### The effective electron mass of crystals that contain strontium: looking for a match

Using LDA in ABINIT, we calculate the effective electron mass of 11 crystals that contain strontium, one at a time, until we find one at 0.326 mₑ within 0.020 mₑ.

Earlier calculations provide the band gap of every candidate, as listed here.

| candidate | structure | band gap (eV) |
|---|---|---|
| SrZr2PbO6 | Fm-3m | 3.006 |
| SrCaZr2O6 | Imm2 | 3.717 |
| SrMo2PbO8 | I-4 | 2.713 |
| BaSrZrTiO6 | Pmm2 | 2.486 |
| SrCaS2 | R-3m | 2.028 |
| SrHfS3 | cubic perovskite | 0.374 |
| SrS | rock salt | 2.140 |
| SrCaTe2 | R-3m | 1.307 |
| SrHf2PbO6 | Fm-3m | 3.184 |
| SrCaO2 | R-3m | 3.195 |
| BaSrHfTiO6 | Pmm2 | 2.545 |

Earlier results show that, for crystals that contain strontium, the effective electron mass is mostly larger where the band gap is larger. This is the rule we use to pick candidates. We begin with SrHfS3, which gives 0.188 mₑ. The result is below the target. We therefore move to a larger band gap and try SrCaTe2 (1.307 eV), which gives 0.324 mₑ. This is the crystal we were looking for.